# Screening of crystals of space group P6_3mc for a set maximum zone-centre phonon frequency without LO shift

PET-OMat-S+D3(BJ) calculations in UPET are run one candidate at a time to find which of 10 crystals of space group P6_3mc has a maximum zone-centre phonon frequency without LO shift of 354 cm⁻¹, within 20 cm⁻¹. The table below lists the mean nearest-neighbour distance of each candidate, taken from earlier calculations.

| candidate | mean nearest-neighbour distance (Å) |
|---|---|
| GaInTe2 | 2.700 |
| GaInS2 | 2.445 |
| SiPbC2 | 1.972 |
| MoSeS | 2.442 |
| VInC2 | 1.949 |
| Ga2SeS | 2.412 |
| NbInC2 | 2.061 |
| Al3As2P | 2.407 |
| Al2SeS | 2.384 |
| TaInC2 | 2.056 |

For crystals of space group P6_3mc, earlier results indicate that the maximum zone-centre phonon frequency without LO shift is mostly lower where the mean nearest-neighbour distance is larger, which informs the choice of candidate.

VInC2 is the first candidate. Its maximum zone-centre phonon frequency without LO shift is 899 cm⁻¹. Since the result is too high, GaInS2 is chosen for its larger mean nearest-neighbour distance (2.445 Å). It gives 318 cm⁻¹. The last two results, joined by a straight line, suggest a mean nearest-neighbour distance near 2.414 Å. Next is Ga2SeS (2.412 Å), the closest remaining, with 331 cm⁻¹. Since the result is too low, Al2SeS is chosen for its smaller mean nearest-neighbour distance (2.384 Å). It gives 474 cm⁻¹. Al3As2P follows, as its mean nearest-neighbour distance of 2.407 Å is larger and the last result was too high. The result is 457 cm⁻¹. The search ends without a match. Based on the results so far and the rule guiding the search, the wanted crystal should have a mean nearest-neighbour distance between 2.407 Å and 2.412 Å, but none of the untried candidates falls in that range. The closest result was that of Ga2SeS, at 331 cm⁻¹.